### NiPt7Si4Ge4 (Pm): setting the volume per atom by changing the biaxial strain in the (001) plane

For NiPt7Si4Ge4 (Pm), the biaxial strain in the (001) plane is changed until the volume per atom is 15.864 Å³, within 0.006 Å³. All runs are done with SevenNet-l3i5 in SevenNet 0.13.0. Only the values 0, +0.5, +1 and +1.5 % can be sampled in the calculations.

A first run at 0 % yields 15.781 Å³. The value so far is too low. We know that stretching a crystal usually gives it more volume. The next run therefore used +1 %. It gave 15.866 Å³. This is within the tolerance of the target. The search ends here. The runs, interpolated, place an exact 15.864 Å³ at about +0.976 %.